For ScSe (rock salt), we look for the share of Sc replaced by Pb at which the mean nearest-neighbour distance comes to 3.050 Å within 0.020 Å. All runs use PET-OMAD-S and are done in UPET. Runs can be done at 0, 25, 50, 75 and 100 %, but not at any setting in between or beyond.

The search begins at 75 %, with a result of 2.978 Å.

The value is below the target, but one run alone cannot tell us which way to move. A second run at 50 % gives 2.895 Å.

A linear estimate from the last two runs points to about 97 %. We use 100 %, the nearest setting we can run, and obtain 3.052 Å.

This lies within the tolerance, and we stop here after three runs.

Here is the full list of runs, kept in the order in which we made them.

| share replaced (%) | mean nearest-neighbour distance (Å) |
|---|---|
| 75 | 2.978 |
| 50 | 2.895 |
| 100 | 3.052 |